We need the share of Co replaced by Ni that brings the volume per atom of Hf3Co2Si3 (Cmcm) to 15.230 Å³, within 0.005 Å³. Runs are made with SevenNet-l3i5 in SevenNet. Runs are possible at 0, 25, 50, 75 and 100 % only.

The first run is at 50 %. It gives 15.254 Å³.

Too high, and one point cannot show the trend. Second run at 25 %: 15.232 Å³.

The result is close enough to 15.230 Å³. The search ends here, after two runs.